## Searching crystals that contain germanium for a crystal of given mean nearest-neighbour distance

Out of 13 crystals that contain germanium, which has a mean nearest-neighbour distance of 3.0160 Å, within 0.0400 Å? I computed candidates one after another with PBE in VASP 6.6.1.

Known mean atomic mass of each candidate:

\begin{tabular}{lrr}
\hline
candidate & structure & mean atomic mass (u) \\
\hline
ZrTiGe4O12 & C2 & 35 \\
ZnGeCl6 & R-3 & 44 \\
Co2PtGe6 & Immm & 83 \\
HfSiGe2Sn4O16 & Fmmm & 45 \\
CrMoSiGe & P2\_1 & 62 \\
SiGe3Sn4 & Cm & 90 \\
Ge3Sn & Fm-3m & 84 \\
Ge2Se3S & P1 & 69 \\
GeSnPb8C6 & F-43m & 120 \\
Ge2Se3S & C2 & 69 \\
Ca3GeS & Pm-3m & 45 \\
ZrHf2GeO8 & P-4m2 & 54 \\
TiNiSiGe & Pmn2\_1 & 52 \\
\hline
\end{tabular}

Earlier results for crystals that contain germanium show that a higher mean atomic mass mostly goes with a larger mean nearest-neighbour distance, which guides the choice here.

First up: TiNiSiGe, giving 2.4339 Å.

Too low. A higher mean atomic mass should help, so the next candidate is Ge3Sn, with a mean atomic mass of 84 u. It gives 3.0356 Å.

It matches 3.0160 Å, which ends the search after two runs.